Adjusting pressure to reach a target minimum direct gap for Zn2SeS (R3m)

Question: at which pressure does the minimum direct gap of Zn2SeS (R3m) reach 2.61 eV, within 0.01 eV? Answered with HSE06@PBE calculations in GPAW 26.7.0. The calculations used structures previously relaxed with r2SCAN. Calculations can be done at 0, 1.5, 3 and 4.5 GPa only.

Run 1 at 0 GPa yields 2.51 eV. The first run used a setting at one end of the available range, and its value came out too low. Only settings on one side remain, so the next run uses 3 GPa. It gives 2.69 eV. A straight line through the last two runs reaches the target at about 1.7 GPa. Nearest available setting: 1.5 GPa, giving 2.61 eV. That lies close enough to the target of 2.61 eV, and the search stops here after three runs.